We determine, with PBE in VASP, the pressure at which LaNb2AgO7 (I-4m2) attains a minimum direct gap of 0.685 eV to within 0.030 eV. Geometries come from an earlier relaxation with PBEsol. Calculations are available only at 0, 2.5, 5, 7.5 and 10 GPa.

A first calculation at 5 GPa yields 0.539 eV. A second point is needed, as the value is too low and its trend unknown. At 10 GPa, it is 0.253 eV. Linear estimation puts the target at about 2.4 GPa. The nearest setting available is 2.5 GPa, giving 0.701 eV. This is within tolerance of the target, and no further runs are needed.

All runs described above are listed below in the order performed.

| pressure (GPa) | minimum direct gap (eV) |
|---|---|
| 5 | 0.539 |
| 10 | 0.253 |
| 2.5 | 0.701 |